# Screening germanium-doped crystals by substitution energy

The task is to identify which of 13 germanium-doped crystals has a substitution energy within 0.1 eV of 2.0 eV, calculating the substitution energy with SevenNet-l3i5 in SevenNet for one candidate at a time.

Values of change in volume per atom from earlier calculations are available for all candidates and are shown in the following table.

```
candidate,crystal structure,defect,change in volume (%)
Li6LaYBi4,P2/m,"Ge-doped, cell of 24 atoms",-2.62
Al3InAs4,I4/mmm,"Ge-doped, cell of 32 atoms",0.27
ZnS,zinc blende,"Ge-doped, cell of 32 atoms",1.84
Sr4SnO6,R-3c,"Ge-doped, cell of 44 atoms",-1.40
CaIn2Si2,Cmm2,"Ge-doped, cell of 30 atoms",0.00
CoNiSi4,R-3m,"Ge-doped, cell of 24 atoms",0.89
Ti3Al,P6_3/mmc,"Ge-doped, cell of 24 atoms",-0.73
Ga3As2P,Cm,"Ge-doped, cell of 24 atoms",0.31
Al2Ga4SbAs5,P3m1,"Ge-doped, cell of 36 atoms",0.40
Ga3Sb2As,Imm2,"Ge-doped, cell of 30 atoms",0.72
SrCuSb,P6_3/mmc,"Ge-doped, cell of 24 atoms",-1.36
AlTlF4,I4/mcm,"Ge-doped, cell of 24 atoms",4.62
VAl3,I4/mmm,"Ge-doped, cell of 36 atoms",0.03
```

Earlier results for germanium-doped crystals show that those with a larger change in volume per atom mostly have a higher substitution energy. This guides the choice of candidates.

1. The first candidate is Ge-doped Ga3Sb2As, with a substitution energy of 0.8 eV.
2. Since the value is below the target, the next candidate has a larger change in volume per atom: Ge-doped ZnS at 1.84 %, giving 2.0 eV.

With this result the crystal in question is found, after two runs.